We screen 9 crystals of space group P3m1 for a density of states near the Fermi level of 0.41 states/eV per atom, allowing 0.02 states/eV per atom, with sequential WC calculations in SIESTA 5.4.2.

Earlier calculations provide the volume per atom of each candidate, listed in the following table.

| candidate | volume per atom (Å³) |
|---|---|
| TaWN | 12.7 |
| In2SbP | 30.2 |
| GaIn2SbAs2 | 28.9 |
| HfTiCN | 10.9 |
| InNi2AuSb | 17.0 |
| Si5Ge2C3 | 13.8 |
| InNi2CuSb | 15.8 |
| MgNiCu | 12.9 |
| InNi2AgSb | 17.0 |

The choice of candidates follows a trend seen in earlier results for crystals of space group P3m1. In these, a larger volume per atom usually comes with a lower density of states near the Fermi level.

1. The first candidate is MgNiCu, whose density of states near the Fermi level comes out at 0.61 states/eV per atom.
2. This is too high, so we turn to a crystal with a larger volume per atom: InNi2AuSb, with a volume per atom of 17.0 Å³, gives 0.41 states/eV per atom.

The crystal thus meets the target of 0.41 states/eV per atom, and no further candidate is needed.